### Finding a crystal with a chosen effective electron mass among crystals that contain lutetium

Among 8 crystals that contain lutetium, one with an effective electron mass of 0.08 mₑ (tolerance 0.02 mₑ) is sought. Each candidate is calculated separately, optB88-vdW in SIESTA 5.4.2. The table lists the minimum direct gap of each candidate, taken from earlier calculations.

```
candidate,minimum direct gap (eV)
LiLu4InS8 (F-43m),0.535
LuYAl2O6 (P-3m1),3.900
LiLu4AlS8 (F-43m),1.078
LuAlGa2O6 (R3),2.905
LuAlGa2S6 (R3),1.046
LuSiO (R-3m),1.178
LuAlGa2Se6 (R3),0.354
LiLu4ScS8 (F-43m),1.924
```

Among crystals that contain lutetium, a larger minimum direct gap has mostly gone with a larger effective electron mass in earlier results. The search uses this to pick candidates.

Run 1, LiLu4AlS8: 0.38 mₑ.

To bring the value down, LuAlGa2Se6 is chosen for its smaller minimum direct gap (0.354 eV). Result: 0.08 mₑ.

The result is close enough to 0.08 mₑ, and the search ends with this crystal.